Calculations with PET-OMAD-S+D3(BJ) in UPET, done one candidate at a time, are used to find which of 8 crystals that contain chlorine has an isotopically pure lattice thermal conductivity at 300 K of 3.8 W/(m K) within 0.1 W/(m K).

The mean atomic mass of each candidate is already known:

| candidate | structure | mean atomic mass (u) |
|---|---|---|
| SrClF | P4/nmm | 47.36 |
| Na2BrCl | P4/nmm | 40.33 |
| BaClF | P4/nmm | 63.93 |
| SrCl2 | fluorite | 52.84 |
| NaCl | rock salt | 29.22 |
| Na2BrCl | P4/mmm | 40.33 |
| BaCl2 | fluorite | 69.41 |
| CaClF | P4/nmm | 31.51 |

Among crystals that contain chlorine, a higher mean atomic mass has mostly gone with a lower isotopically pure lattice thermal conductivity at 300 K in earlier results, and the search uses this to choose.

BaClF comes first. Its isotopically pure lattice thermal conductivity at 300 K is 3.5 W/(m K). Since the result falls short of the target, SrCl2 follows, its mean atomic mass being lower at 52.84 u. The result is 3.5 W/(m K). The value is below the target. A candidate with a lower mean atomic mass, SrClF at 47.36 u, gives 3.8 W/(m K). With this result, the crystal sought has been found, and the search stops after three runs.